At what biaxial strain in the (001) plane does the static permittivity of CaCl2 (fluorite) reach 13.81, to within 0.20? In this example we answer that question with AM05 calculations in VASP. We are limited to a fixed set of settings here, namely 0, +1, +2 and +3 %, so no other values can be chosen.

Starting at 0 %, we obtain 10.81. Because the first run was already at an extreme setting and came out too low, only settings in the other direction remain. We therefore move to +2 %, which gives 12.60. Using a linear estimate based on the last two runs, the target should lie at about +3.4 %. We try +3 %, the nearest available setting, which gives 13.91. This lies within the tolerance, so the search is finished after three runs.